# Finding a crystal with a target volume per atom among crystals that contain carbon

Suppose we need a crystal with a volume per atom of 11.83 Å³, within 0.30 Å³, and we have 16 crystals that contain carbon to choose from. The volume per atom is calculated with LDA in Quantum ESPRESSO 7.5, one candidate at a time.

The following table lists the candidates together with their mean atomic mass, which is already known.

```
candidate  structure  mean atomic mass (u)
ZrNb3C4         R-3m                 52.25
Zr4C3N         Pm-3m                 51.87
Fe6RuOsC8         R3                 45.15
Hf2Mo2C3N        R3m                 74.87
Ti2GeSnC2       P3m1                 51.85
Si3SnC4         P3m1                 31.38
MgCN2           R-3m                 16.08
HfC        rock salt                 95.25
TaC         P6_3/mmc                 96.48
VC           WC type                 31.48
Ti2VC3        I4/mmm                 30.45
Hf2PC           R-3m                 99.99
Nb4P3C          P3m1                 59.57
Ti2VCN2       I4/mmm                 31.12
Nb4CN3          Amm2                 53.21
TaBiC2           R3m                103.49
```

For crystals that contain carbon, earlier results suggest that a higher mean atomic mass usually goes together with a larger volume per atom. This gives us a useful hint about which candidate to try next. A first calculation for TaBiC2 gives 18.26 Å³. Since the result is too high, the next candidate should have a lower mean atomic mass. VC, at 31.48 u, gives 8.81 Å³. From a linear estimate based on the last two results, the target lies at a mean atomic mass of about 54.49 u. Among those left, Nb4CN3 is nearest (53.21 u) and gives 10.60 Å³. A linear estimate from the last two results gives a mean atomic mass of about 68.14 u. The closest remaining candidate is Hf2Mo2C3N, at 74.87 u. The result is 10.75 Å³. To bring the value up toward the target, we pick a crystal with a higher mean atomic mass, namely HfC with 95.25 u. It yields 11.98 Å³. So this is the crystal we were looking for, with a result close enough to 11.83 Å³. The search took five runs.